## Using the biaxial strain in the (0001) plane to bring the volume per atom of ZrSiC2 (P6_3mc) to a chosen value

The question was at which biaxial strain in the (0001) plane the volume per atom of ZrSiC2 (P6_3mc) would reach 13.3 Å³, within 0.1 Å³, and we answered it with PBEsol calculations in GPAW 26.7.0. Only the settings -2.4, -1.2, 0, +1.2 and +2.4 % are admissible for the calculations.

To begin with we ran at 0 %, and the result was 13.1 Å³.
At this point the value was too low. We knew that stretching a crystal usually gives it more volume, so we moved to +1.2 %, which gave 13.3 Å³.
That landed within the tolerance, which ended the search.